### Finding the biaxial strain in the (001) plane that gives GeSn3O8 (I-42m) a chosen strain normal to the plane

Here we search for the biaxial strain in the (001) plane that gives GeSn3O8 (I-42m) a strain normal to the plane of −1.95 %, to within 0.20 %. The calculations are done with PBEsol, using the unnamed plane-wave code. Only the following settings are open to us for calculations: -2.4, -1.2, +1.2 and +2.4 %. Any answer must come from one of these.

Our first calculation is at −2.4 %, and the result is 2.69 %. The value so far is too high. We know that a crystal that is stretched in a plane usually gets thinner across it, so the next setting should lie on the side this points to. We try −1.2 %, which gives 1.25 %. If we draw a straight line through the last two results, it meets the target at roughly +1.5 %. We take the closest available setting, +1.2 %, and get −1.10 %. The last two runs define a straight line, and that line reaches the target near +2.1 %. The closest setting on offer is +2.4 %. It gives −2.07 %. We have reached −1.95 % within the tolerance, and the search ends here.